### Uniaxial strain along z required for a target band gap in BaZrO3 (cubic perovskite)

The question was at which uniaxial strain along z the band gap of BaZrO3 (cubic perovskite) reached 3.09 eV, within 0.01 eV. It was answered with PBEsol calculations in the unnamed plane-wave code. Runs were available for 0, +0.6, +1.2, +1.8 and +3 %, and only for these.

The first run, at 0 %, gave 3.17 eV. With the first run at the end of the range and its value too high, only one direction was left to search. The run at +1.2 % followed and returned 3.12 eV. A linear estimate from the last two runs put the target at about +1.92 %. The run was made at +1.8 %, the closest setting available, and gave 3.09 eV. The result lay within the tolerance of the target, so no further runs were made.